At which pressure does the lattice parameter a of Sr3SbAs (Pm-3m) come to 5.618 Å, within 0.005 Å? This was answered with PBEsol+D3(BJ) calculations in VASP 6.6.1. Runs were possible only at 0, 0.5, 1, 1.5 and 2 GPa.

At 0 GPa, the first run gave 5.684 Å. It is known that pressure usually shortens the lattice parameters. Because the current value was too high, 0.5 GPa was chosen next. It gave 5.658 Å. A straight line through the last two runs reached the target at about 1.27 GPa. The nearest available setting, 1.5 GPa, gave 5.609 Å. With the target between the values at 0.5 GPa and 1.5 GPa, the next setting was 1 GPa. It returned 5.633 Å. Between 1 GPa and 1.5 GPa, adjacent among the available settings, the result passed through 5.618 Å. Neither run was within the tolerance, however. The best was 1.5 GPa (5.609 Å). Linear interpolation placed the target at roughly 1.31 GPa.